At what biaxial strain in the (0001) plane does the minimum direct gap of WMoTe4 (P-6m2) reach 0.953 eV, to within 0.006 eV? We answer this with calculations using LDA in PySCF. Each crystal structure was first relaxed with rev-vdW-DF2, and the calculations were then performed on the relaxed structures. Calculations can only be run at the following settings: -1.5, -1, -0.5 and 0 %.

We start at 0 %, which gives 0.828 eV.
At the extreme setting the value is too low. With no setting further out to try, the search has to continue on the opposite side, and −0.5 % is the next candidate. Its result is 0.867 eV.
A straight line through the last two runs reaches the target at about −1.60 %. The nearest available setting is −1.5 %, which gives 0.954 eV.
That is within the tolerance, so the search finishes after three runs.